**Pressure as a means of setting the lattice parameter c of ZrMoS4 (Cmmm)**

Using UPET 0.3.1 with PET-OMAD-S, we determine the pressure at which the lattice parameter c of ZrMoS4 (Cmmm) comes to 3.3115 Å, allowing a tolerance of 0.0020 Å. Runs are limited to 0, 1, 2 and 3 GPa, and no intermediate settings are available.

Starting at 2 GPa, we obtain 3.3257 Å. Physically, pressure usually shortens the lattice parameters. As the value so far is too high, the next run was made with 3 GPa, which yields 3.3123 Å. The deviation from the target is now within the tolerance. In all, two runs were made.